### Finding the share of Sb replaced by As that gives BiSbTe2Se (single layer) the wanted lattice parameter b

The question here is at which share of Sb replaced by As the lattice parameter b of BiSbTe2Se (single layer) reaches 21.848 Å, within 0.030 Å. I answer it with calculations using PET-OMAD-S in UPET. The setup allows runs at 0, 33.3, 66.7 and 100 %, with no settings in between or beyond these.

First run: at 66.7 %, the value is 21.706 Å.

The value is too low, but one point does not show the direction. I try 0 % next, which gives 22.024 Å.

The straight line through the two latest points crosses the target at roughly 37 %. At 33.3 %, the nearest setting, the value is 21.855 Å.

The target of 21.848 Å is now met within the tolerance, so the search ends after three runs.